### The strain along [11-20] under uniaxial stress at which WO3 (P6/mmm) has the wanted volume per atom

Goal: find the strain along [11-20] under uniaxial stress at which WO3 (P6/mmm) has a volume per atom of 15.80 Å³ (±0.01 Å³). All runs used MACE-MPA-0 in MACE 0.3.16. Runs are only available at -1, -0.5, 0, +0.5 and +1 %.

First run at 0 %, result 15.70 Å³. So far the result is too low. Because stretching a crystal usually gives it more volume, the setting moves to +1 %, which gives 15.80 Å³. That meets the target of 15.80 Å³ within the tolerance, so no further runs are needed.